To find the share of As replaced by Sb at which Al5GaAs6 (Pmm2) had a lattice parameter a of 4.3736 Å, within 0.0100 Å, a series of PBE calculations was run in VASP 6.6.1. The calculations were restricted to the settings 0, 33.3, 66.7, 83.3 and 100 %, and no other values were accessible.

The first run, at 83.3 %, gave 4.3477 Å. The value was too low. Since one run alone did not show which way to go, a second run followed at 33.3 %, giving 4.1702 Å. Since the last step had led away from the target, the search turned to the other side, to 100 %, which gave 4.4071 Å. Although the target of 4.3736 Å fell between the results for the neighbouring settings 83.3 % and 100 %, both missed it by more than the tolerance. The best of them was 83.3 %, which gave 4.3477 Å. A linear estimate put the target at about 91 %.